**Search for the pressure that gives SiC (P6_3mc) the wanted density**

The aim is to find the pressure at which SiC (P6_3mc) has a density of 3.306 g/cm³ (within 0.006 g/cm³), using PBEsol calculations carried out with Quantum ESPRESSO. At 0, 3, 6 and 9 GPa, and at no other setting, runs could be performed.

A value of 3.223 g/cm³ is obtained in the first run, at 0 GPa. It is known that pressure raises the density. With the current value too low, 3 GPa is chosen next and yields 3.266 g/cm³. A linear estimate from the last two points puts the target near 5.8 GPa, so the next run is at 6 GPa, the closest available setting. It yields 3.307 g/cm³. The result meets the target of 3.306 g/cm³ within the tolerance, which ends the search.